## The band gap of InP (zinc blende) as a function of share of P replaced by As: work so far

The question for InP (zinc blende) is at which share of P replaced by As its band gap reaches 1.036 eV, within 0.040 eV. We answer it with r2SCAN calculations in the unnamed code. The setup allows runs at 0, 25, 50 and 75 % only, and nothing in between.

At 50 %, the starting point, the result is 0.524 eV. That is too low, and one run does not tell us which way to go, so we made a second run at 75 %. It gives 0.305 eV.

The value moved the wrong way, so the next setting is 25 %, on the other side, with a result of 0.773 eV. The direction was right, but the step was too short. At 0 %, further along, the result is 1.029 eV. This result is inside the tolerance, so the search is complete.